## Setting the minimum direct gap of Si3N4 (P31c) through the choice of biaxial strain in the (0001) plane

Calculations with PBEsol in GPAW determine at which biaxial strain in the (0001) plane the minimum direct gap of Si3N4 (P31c) reaches 4.778 eV within 0.030 eV. The accessible settings are limited to -3, -2, -1 and 0 %.

The calculation at -3 % comes first and gives 5.099 eV. The first run, at the limit of the available settings, gave too high a value. Only the settings on one side are left, and -1 % is tried next: 4.772 eV. This is within tolerance of the target, and the search ends.